# Selection among films with (10-10) faces by net spin moment per atom

Problem: from 14 films with (10-10) faces, find a crystal with a net spin moment per atom of 0.89 μB (tolerance 0.06 μB). The net spin moment per atom is computed with PBE in VASP for one candidate at a time. The table below gives the mean nearest-neighbour distance of every candidate, taken from earlier calculations.

<table>
<tr><th>candidate</th><th>crystal structure</th><th>film</th><th>mean nearest-neighbour distance (Å)</th></tr>
<tr><td>CrTe(10-10)</td><td>NiAs type</td><td>10.7 Å</td><td>2.8344</td></tr>
<tr><td>CoPt(10-10)</td><td>R-3m</td><td>6.2 Å</td><td>2.5055</td></tr>
<tr><td>FeNi(10-10)</td><td>R-3m</td><td>4.4 Å</td><td>2.4093</td></tr>
<tr><td>NiPt(10-10)</td><td>R-3m</td><td>5.5 Å</td><td>2.5352</td></tr>
<tr><td>Cr3Sb2As(10-10)</td><td>–</td><td>10 Å, As at the surface</td><td>2.6555</td></tr>
<tr><td>CrAgO2(10-10)</td><td>R-3m</td><td>4.4 Å</td><td>1.9373</td></tr>
<tr><td>MnTe(10-10)</td><td>NiAs type</td><td>11.0 Å</td><td>2.8083</td></tr>
<tr><td>Mn3Bi2As(10-10)</td><td>–</td><td>11 Å, As at the surface</td><td>2.7426</td></tr>
<tr><td>MnCrSe2(10-10)</td><td>P-3m1</td><td>13.2 Å</td><td>2.6107</td></tr>
<tr><td>Ni(10-10)</td><td>–</td><td>9 Å, Ni at the surface</td><td>2.4358</td></tr>
<tr><td>Al2Co(10-10)</td><td>P-3m1</td><td>4.8 Å</td><td>2.4738</td></tr>
<tr><td>CoRu(10-10)</td><td>P-3m1</td><td>9.2 Å</td><td>2.4813</td></tr>
<tr><td>FeSe(10-10)</td><td>wurtzite</td><td>6.8 Å</td><td>2.3218</td></tr>
<tr><td>CoAg(10-10)</td><td>R-3m</td><td>4.7 Å</td><td>2.4564</td></tr>
</table>

Among films with (10-10) faces, earlier results show a common trend: the larger the mean nearest-neighbour distance, the larger the net spin moment per atom, in most cases. This trend directs the search.

The calculation for CoPt(10-10), the first candidate, gives a net spin moment per atom of 1.15 μB. This is too high, so a crystal with a smaller mean nearest-neighbour distance is taken next: FeNi(10-10), with 2.4093 Å. It gives 1.78 μB. The result for FeNi(10-10) departs from the expected trend and takes the value away from the target, so the mean nearest-neighbour distance cannot be all that matters. The search continues. A candidate with a smaller mean nearest-neighbour distance should bring the value down. The next one is CrAgO2(10-10), whose mean nearest-neighbour distance is 1.9373 Å, and it gives 0.75 μB. The result is below the target. The next candidate should have a larger mean nearest-neighbour distance, and FeSe(10-10) (mean nearest-neighbour distance 2.3218 Å) gives 0.85 μB. This crystal is the one sought, and the search ends.